This search targets a lattice parameter a of 3.6662 Å, within 0.0050 Å, for ZrTi2Si2Ge (Cmmm). The variable is the pressure, and PBE calculations in GPAW supply each value. We restrict the runs to 0, 5, 10 and 15 GPa, and no intermediate settings are computed.

A first run at 0 GPa returns 3.7590 Å. The current result is too high, and pressure usually shortens the lattice parameters. The next run therefore uses 10 GPa and yields 3.6947 Å. The linear estimate from the last two runs points to about 14.4 GPa. We run the nearest available setting, 15 GPa, and obtain 3.6648 Å. This meets the target of 3.6662 Å within the tolerance, so no further runs are needed.